Locating a wanted maximum zone-centre phonon frequency without LO shift among crystals of space group R3m

Here the question is which of 16 crystals of space group R3m reaches a maximum zone-centre phonon frequency without LO shift of 299 cm⁻¹, within 20 cm⁻¹. We answer it by calculating one candidate after another with SevenNet-0 in SevenNet 0.13.0.

The following table reports the mean nearest-neighbour distance of each candidate as known from earlier calculations.

```
candidate   mean nearest-neighbour distance (Å)
ZnPbTeSe                                  2.674
LiZn5O3F5                                 2.013
AlInBiSb                                  2.769
HfVMoC2                                   2.132
GeSnCO                                    2.096
Ge9Pb                                     2.516
ZrSiC2                                    1.961
Ti2CoRuSb2                                2.586
HfVWC2                                    2.139
Ni2CuSn                                   2.575
BaSnO2                                    2.271
TaNbC                                     2.194
Mg3AlInO6                                 1.997
GaInSbAs                                  2.587
GaAlAs2                                   2.482
InPbAsSe                                  2.752
```

The choice follows a trend from earlier results for crystals of space group R3m: those with a larger mean nearest-neighbour distance mostly have a lower maximum zone-centre phonon frequency without LO shift. First in line is HfVWC2, with a calculated maximum zone-centre phonon frequency without LO shift of 646 cm⁻¹. To bring the result down, the next candidate is Ti2CoRuSb2, whose mean nearest-neighbour distance of 2.586 Å is larger. It gives 183 cm⁻¹. The linear estimate from the two latest results points to a mean nearest-neighbour distance near 2.474 Å. The closest remaining candidate is GaAlAs2, at 2.482 Å, which yields 293 cm⁻¹. The search therefore ends with this crystal, after three runs.